The target is a density of states near the Fermi level of 0.361 states/eV per atom for TiWO4 (I-4m2), with a tolerance of 0.007 states/eV per atom. We vary the biaxial strain in the (001) plane and compute each setting with r2SCAN in GPAW. Runs are possible only at -1.5, 0, +1.5 and +3 %, and the search therefore stays within this set.

The first run, at −1.5 %, gives 0.266 states/eV per atom.

The value from the first run is too low. That run used an extreme setting, so the search moves to the one side left open and tries +1.5 %. The result is 0.356 states/eV per atom.

The result meets the target of 0.361 states/eV per atom within the tolerance, so the search stops here.